Using SevenNet-l3i5 in SevenNet 0.13.0, I look for the thickness of a film with (11-20) faces at which the mean nearest-neighbour distance of MgCdS2 (P3m1) equals 2.456 Å, within 0.001 Å. You can choose among 6.1, 8.1, 10.2 and 12.2 Å, since these are the settings at which runs can be done.

The first calculation is at 6.1 Å. It gives 2.439 Å.

Because the first setting was already the last one available in its direction, a value that is too low leaves me with one side to search. I pick 8.1 Å and obtain 2.444 Å.

I keep going the same way, to 10.2 Å, since the last step was right but too short. It yields 2.456 Å.

Close enough: the search finishes here, after three runs in total.